This search finds the biaxial strain in the (001) plane that brings the volume per atom of GaIn3P4 (P-4m2) to 24.83 Å³, with a tolerance of 0.04 Å³. All runs were done with PBE+D3 in GPAW. Only the settings -1.6, -0.8, 0, +0.8 and +1.6 % can be used here, so any value in between has to be judged from these runs.

We start at 0 %. This gives 24.48 Å³. At this point the result is too low. It is known that stretching a crystal usually gives it more volume. Following that, the next run uses +0.8 %, and the value there is 24.66 Å³.

A linear estimate from the last two runs puts the target near +1.56 %. We run at +1.6 %, the closest available setting, and get 24.83 Å³. This falls inside the tolerance, so no further runs are needed. In total the search took three runs.

Below is the complete list of runs, kept in the order in which they were done.

```
strain (%)  volume per atom (Å³)
0                          24.48
0.8                        24.66
1.6                        24.83
```